## A survey of crystals of space group Pmmm that contain oxygen for a prescribed density of states near the Fermi level

To find a crystal with a density of states near the Fermi level of 0.136 states/eV per atom, within 0.006 states/eV per atom, among 9 crystals of space group Pmmm that contain oxygen, the candidates are calculated successively with PBE in CP2K 2026.2. Prior to these calculations, all structures were relaxed with PBEsol.

The mean atomic mass of each candidate, already known, is listed in the following table.

| candidate | mean atomic mass (u) |
|---|---|
| BaSrZrNbO6 | 51 |
| CdFePb2O4 | 81 |
| SrMgMn2O5 | 34 |
| BaSrMn2O5 | 46 |
| MgFePb2O4 | 70 |
| CaFePb2O4 | 72 |
| BaZrNbPbO6 | 62 |
| KHf2FeO6 | 55 |
| SrCaMn2O5 | 35 |

Previous results for crystals of space group Pmmm that contain oxygen indicate that the density of states near the Fermi level is mostly higher where the mean atomic mass is higher. This relation informs the selection.

1. The first calculation, for SrCaMn2O5, gives a density of states near the Fermi level of 0.114 states/eV per atom.
2. Being too low, this value points to a crystal with a higher mean atomic mass. BaSrMn2O5, with 46 u, is calculated next and gives 0.137 states/eV per atom.

With this value, the crystal meets the target of 0.136 states/eV per atom and the search is complete after two runs.